The question here is at which strain along [001] under uniaxial stress the volume per atom of SiGe3 (P-4m2) reaches 22.969 Å³, within 0.020 Å³. I answered it with PET-OMat-S calculations in UPET. I could run the calculations only at the following settings: -1, 0, +1 and +2 %.

I began at 0 %, which gave 22.872 Å³. It is known that stretching a crystal usually gives it more volume. Because the current value was too low, this pointed to +2 % as the next setting, and the run there gave 23.075 Å³. The last two runs, joined by a straight line, point to about +1.0 %. I therefore calculated at +1 % and obtained 22.962 Å³. Since this value lies within the tolerance, no further runs were needed, and the search took three runs in total.